Which of these 13 crystals of four elements has a Debye temperature of 465 K, to within 10 K? To find out, we calculate the Debye temperature for one candidate at a time, using MACE-MPA-0 in MACE. The table below lists the mean atomic mass of each candidate, which is already known:

| candidate | structure | mean atomic mass (u) |
|---|---|---|
| LaYTa2O8 | C2 | 59.8 |
| PtWMoSi3 | Amm2 | 93.2 |
| BaSrTa2O6 | P4/mmm | 68.3 |
| Sr2ZrHfP4 | Imma | 71.1 |
| AlGa3In4N8 | P-4 | 50.5 |
| Ca2YInSe5 | Cmc2_1 | 75.4 |
| Ga2InCuO4 | P-6m2 | 47.7 |
| CoPd2PtSi4 | Pm | 72.4 |
| MgZn4CdO6 | Cmmm | 41.2 |
| Mg2SiSnN4 | I-4 | 31.4 |
| YScIn2N4 | C2/m | 52.4 |
| AlGa2In3Sb6 | Cm | 103.5 |
| Mg2ZnCdO4 | P-4m2 | 36.3 |

Earlier calculations on crystals of four elements show a trend that guides our choice: crystals of this kind with a higher mean atomic mass mostly have a lower Debye temperature.

To begin, we calculate PtWMoSi3 and obtain a Debye temperature of 369 K.

Too low. So the next pick has a lower mean atomic mass. Sr2ZrHfP4, with 71.1 u, gives 357 K.

Against our expectation, Sr2ZrHfP4 lands further from the target. This reminds us that the mean atomic mass is not the whole story. We carry on with the search. Since the value is too low, a crystal with a lower mean atomic mass is chosen next. This is AlGa3In4N8, with 50.5 u, and it gives 446 K.

A linear estimate from the last two results suggests a mean atomic mass of about 46.1 u. Among the crystals still left, Ga2InCuO4 is nearest, at 47.7 u. Its result is 424 K.

This is further from the target than before, which the rule of thumb did not predict for Ga2InCuO4. Clearly, other things besides the mean atomic mass play a part. We keep searching. Since the value is too low, a crystal with a lower mean atomic mass is chosen next. This is MgZn4CdO6, with 41.2 u, and it gives 465 K.

This falls within the tolerance, so the search is complete after five runs, and this crystal is our answer.